I ask at which share of Al replaced by Ga the lattice parameter a of Al2O3 (R-3c) reaches 5.065 Å, within 0.010 Å, and answer this with SevenNet-l3i5 calculations in SevenNet 0.13.0. For this question I was limited to 0, 25, 50, 75 and 100 %.

My first run, at 0 %, gives 4.807 Å.

I began at an extreme of the setting range and obtained a value below the target. That left settings on one side only, and I continued with 50 %, which yielded 4.934 Å.

Moving on in the same direction to 75 %, since the last step fell short, I find 4.995 Å.

The change was in the right direction yet too small. I move further, to 100 %, and obtain 5.060 Å.

The result agrees with 5.065 Å within the tolerance, which concluded the search. In total I made four runs.